**Which of the crystals that contain tellurium has the wanted Grüneisen parameter**

The question is which of 13 crystals that contain tellurium has a Grüneisen parameter of 0.697, within 0.050. The Grüneisen parameter is calculated for one candidate at a time, with PBEsol in Quantum ESPRESSO.

We already have the formation energy of each candidate from earlier calculations. The values are as follows.

```
candidate           formation energy (eV/atom)
Sr3CaTe4 (Pm-3m)                        -1.702
Be2TeSe (I-42d)                         -0.554
Cd2TeSe (Cm)                            -0.446
KNaTe (P4/nmm)                          -0.976
ZnCd3Te4 (P-43m)                        -0.367
YTe (WC type)                           -1.357
MgZnTe2 (P-4m2)                         -0.586
MgZn3Te4 (P-43m)                        -0.483
ZnCdTe2 (P3m1)                          -0.356
MgTe (zinc blende)                      -0.821
KYTe2 (R-3m)                            -1.397
Pt4TeS3 (I-42m)                         -0.281
La4P3Te (Pm-3m)                         -1.545
```

Within crystals that contain tellurium, crystals with a higher formation energy mostly show a smaller Grüneisen parameter. This comes from earlier results. It guides which candidate we try. We start with YTe. The calculation gives 1.464. This is above the target. A higher formation energy should help. Be2TeSe has a formation energy of -0.554 eV/atom, and its result is 0.829. A linear estimate suggests a formation energy of about -0.387 eV/atom. No remaining candidate is closer to this than ZnCd3Te4, at -0.367 eV/atom. The calculation gives 0.626. By a straight line through the last two results, the target lies near a formation energy of -0.432 eV/atom. We take Cd2TeSe, whose formation energy of -0.446 eV/atom is closest among those left. It gives 0.344. Against the rule of thumb, Cd2TeSe moved the value away from the target. The formation energy is therefore not the only thing that matters. The search proceeds. Since the result is too low, the next candidate has a lower formation energy. It is MgZn3Te4, whose formation energy is -0.483 eV/atom. The calculation gives 0.719. This value is close enough to 0.697. The search is complete after five runs.